## Looking through crystals that contain lutetium for the right Debye temperature

I went looking among 11 crystals that contain lutetium for one with a Debye temperature of 428.4 K (tolerance 9.0 K), running the unnamed code with PBE on one candidate after another. I already had the volume per atom of every candidate from previous calculations, listed below.

```
candidate	volume per atom (Å³)
Lu2ScAlO6 (P-6m2)	12.522
LuScAlBiO6 (R3)	12.488
LuScPt2Bi2 (R3m)	24.064
LuNbGe2O8 (I-4m2)	12.045
LuHS (P4/nmm)	14.465
LuSc3Au4Sn4 (P-43m)	23.424
LuScTaNbO8 (P2)	12.334
Lu2TaNbO8 (P2)	12.234
LuGa3 (Cu3Au type)	18.715
LuGaO3 (R3c)	11.673
Lu2AlGaO6 (R3)	11.053
```

From what we already know about crystals that contain lutetium, a lower Debye temperature usually comes with a larger volume per atom. That guided the next pick.

For Lu2AlGaO6, my first calculation, I got 457.1 K. The result exceeded the target, and a candidate with a larger volume per atom was chosen, LuScAlBiO6 at 12.488 Å³. This gave 434.3 K. So this one fits, and I did not need to look further.